# Screening of crystals that contain gallium for a target formation energy

The objective was a formation energy of -2.481 eV/atom, within 0.080 eV/atom, from one of 10 crystals that contain gallium. Candidates were calculated one after another in the unnamed code with r2SCAN+D4. Known values of the mean atomic mass for the candidates are tabulated below.

```
candidate   structure  mean atomic mass (u)
Al2GaAs2P        P3m1                 50.75
Ga2Te5           I4/m                111.06
Ga2SiS          I-42d                 49.90
Zn2GaPN4          I-4                 35.94
Ga5InSb6         P3m1                 99.50
ZnAlGaO4         Imma                 32.30
Ga2TeS2        I4_1md                 66.23
AlGaIn2O6          Cm                 42.23
Ga2Au2Se3S       P3m1                100.29
Ga2AsP            R3m                 61.34
```

The choice was guided by earlier results for crystals that contain gallium, among which a higher mean atomic mass mostly went with a higher formation energy.

A first calculation for Ga2TeS2 returned -0.737 eV/atom. The value was above the target. ZnAlGaO4 followed, with a lower mean atomic mass of 32.30 u, and yielded -2.496 eV/atom. This crystal satisfied the criterion, and the search was closed.